Screening crystals that contain gallium by formation energy

The task is to find, among 13 crystals that contain gallium, the one with a formation energy of -0.500 eV/atom within 0.060 eV/atom. Calculations with PBEsol in Quantum ESPRESSO treat the candidates one by one. For each candidate, the mean nearest-neighbour distance is already known from earlier calculations:

\begin{tabular}{lr}
\hline
candidate & mean nearest-neighbour distance (Å) \\
\hline
ScGa2InN4 (P2/m) & 2.15 \\
GaInP2N4O2 (P1) & 1.68 \\
AlGa5P6 (P31m) & 2.35 \\
Al2GaBi2P (Imm2) & 2.50 \\
GaAlP2 (Cm) & 2.36 \\
CaGaSiH (P3m1) & 2.07 \\
GaCuO2 (R-3m) & 1.88 \\
GaIn4Sb3As2 (Imm2) & 2.63 \\
LiGaO2 (P3m1) & 1.84 \\
ScGa5N6 (P-4m2) & 1.97 \\
GaInN2 (Pmc2\_1) & 2.00 \\
AlGa3AsP3 (P3m1) & 2.37 \\
Sc7GaN8 (Pmm2) & 2.06 \\
\hline
\end{tabular}

In earlier results for crystals that contain gallium, the formation energy is mostly higher when the mean nearest-neighbour distance is larger. The candidates are chosen with this in mind.

The first candidate is Sc7GaN8. Its formation energy is -1.565 eV/atom.

Since the value lies below the target, the search picks GaIn4Sb3As2, whose mean nearest-neighbour distance of 2.63 Å is larger. It gives -0.120 eV/atom.

By a linear estimate, the target corresponds to a mean nearest-neighbour distance of about 2.48 Å. Of the candidates left, Al2GaBi2P with 2.50 Å comes closest and returns -0.043 eV/atom.

The result for Al2GaBi2P moves away from the target, against the rule of thumb, so the mean nearest-neighbour distance does not settle the matter alone. Since the value lies above the target, the search picks AlGa5P6, whose mean nearest-neighbour distance of 2.35 Å is smaller. It gives -0.427 eV/atom.

Since the value lies above the target, the search picks ScGa2InN4, whose mean nearest-neighbour distance of 2.15 Å is smaller. It gives -0.534 eV/atom.

With this match, the search concludes after five runs.